The task in this entry is to find, among 8 crystals that contain erbium, one whose elastic constant C33 is 105.47 GPa within 9.00 GPa. Each candidate is calculated separately with SevenNet-0 in SevenNet 0.13.0. I list the mean nearest-neighbour distance of each candidate as found in earlier calculations.

| candidate | structure | mean nearest-neighbour distance (Å) |
|---|---|---|
| ErTaC2 | R-3m | 2.309 |
| LaErAsP | R3m | 2.897 |
| ErTaS2O2 | R-3m | 2.287 |
| LiErAg2 | P4/mmm | 3.019 |
| ErVC2 | R-3m | 2.211 |
| ErMn2AlAs | I4mm | 2.544 |
| ErNbInC | P6_3mc | 2.476 |
| ErMnCoSi2 | I-4m2 | 2.453 |

The choice is guided by a trend seen earlier for crystals that contain erbium. Where the mean nearest-neighbour distance is larger, the elastic constant C33 is mostly lower.

For LiErAg2, the first candidate, the result is 78.95 GPa. The result stays under the target, so the next candidate should have a smaller mean nearest-neighbour distance. For LaErAsP, with 2.897 Å, I get 110.81 GPa. So this is the crystal the search was meant to find.